Finding the strain along [1-100] under uniaxial stress at which ZrCo6Si3Ge3 (P-6m2) reaches a target volume per atom

The question is at which strain along [1-100] under uniaxial stress the volume per atom of ZrCo6Si3Ge3 (P-6m2) reaches 12.710 Å³, within 0.008 Å³. We answer it with MACE-MPA-0 calculations in MACE. Any run has to use one of -0.8, 0, +0.8 and +1.6 %. Settings in between are not available.

The first run, at +1.6 %, gives 12.869 Å³. We are too high at the moment. We know that stretching a crystal usually gives it more volume. That points to 0 %, which gives 12.761 Å³. From the last two runs, a straight line gives about -0.76 %. Closest available is -0.8 %, which gives 12.709 Å³. That is within the tolerance, so the search stops here.